### Choosing one of the crystals that contain tin by its mean nearest-neighbour distance

I tried to identify which of 13 crystals that contain tin has a mean nearest-neighbour distance matching 2.68 Å within 0.04 Å. For this I ran PBEsol calculations in VASP, one candidate at a time.

I started from the known mean atomic mass of the candidates, listed below.

```
candidate           mean atomic mass (u)
Ge3Sn2 (Cm)                         91.1
Si4Ge5Sn (I-4)                      59.4
SiSnPb2O6 (R-3)                     65.7
GeSnTe2 (C2)                       111.6
IrSn4 (Ccce)                       133.4
Sn3TeSeS2 (P-1)                     89.5
Li2SnS3 (Cmc2_1)                    38.1
CdAu2SnTe4 (I-42m)                 141.9
SrCaTiSnO6 (P4mm)                   39.0
SiGe2Sn3N8 (Pm)                     45.8
Ca2TiSnO6 (Amm2)                    34.3
Sn3Sb2 (Pn-3m)                     119.9
Si2SnCO8 (Immm)                     26.2
```

Among crystals that contain tin, a higher mean atomic mass mostly goes with a larger mean nearest-neighbour distance, according to earlier results. This helped me decide which candidate to try. The search started with GeSnTe2, whose mean nearest-neighbour distance turned out to be 2.92 Å. Because the result was too high, I looked for a lower mean atomic mass and chose Sn3TeSeS2 at 89.5 u. I got 2.74 Å. To bring the result down, I went to SiSnPb2O6, which has a lower mean atomic mass (65.7 u). Its result was 2.01 Å. In the end, the search gave no crystal in the range I needed. My results and the search rule placed the wanted mean atomic mass between 65.7 u and 89.5 u, and none of the candidates still open to me has a value there. The nearest result I obtained belongs to Sn3TeSeS2, with 2.74 Å.